Among 12 crystals of space group P4/mmm that contain gold, the task is to find one with an elastic constant C44 of 37 GPa, within 3 GPa. The elastic constant C44 is calculated with PBE in VASP 6.6.1, one candidate at a time. From earlier calculations, the formation energy is already known for each candidate. The values are as follows.

| candidate | formation energy (eV/atom) |
|---|---|
| AgAu | −0.0595 |
| CsRbAu2 | −0.3028 |
| KNaAu2 | −0.2561 |
| In3Au | −0.0729 |
| NiAu | 0.0917 |
| AuPt | 0.0798 |
| LaAu3 | −0.5144 |
| NiAu2Pd | 0.0048 |
| La2ZnAu | −0.5577 |
| CsNaAu2 | −0.2510 |
| CuAu | −0.0583 |
| CsKAu2 | −0.3023 |

Earlier results for crystals of space group P4/mmm that contain gold show that those with a higher formation energy mostly have a higher elastic constant C44. This guides the choice of candidates. A first calculation for NiAu2Pd gives an elastic constant C44 of 76 GPa. Since the value is too high, the next choice is CsKAu2, with a lower formation energy of −0.3023 eV/atom. The result is 7 GPa. This is too low, so the next candidate has a higher formation energy: In3Au, whose formation energy is −0.0729 eV/atom. It gives 6 GPa. The result for In3Au moved away from the target, against the rule of thumb, so the formation energy does not settle the matter on its own. The search continues. Since the value is too low, the next choice is CuAu, with a higher formation energy of −0.0583 eV/atom. The result is 55 GPa. This is too high, so the next candidate has a lower formation energy: AgAu, whose formation energy is −0.0595 eV/atom. It gives 37 GPa. The result lies within the tolerance, which makes this the crystal the search set out to find.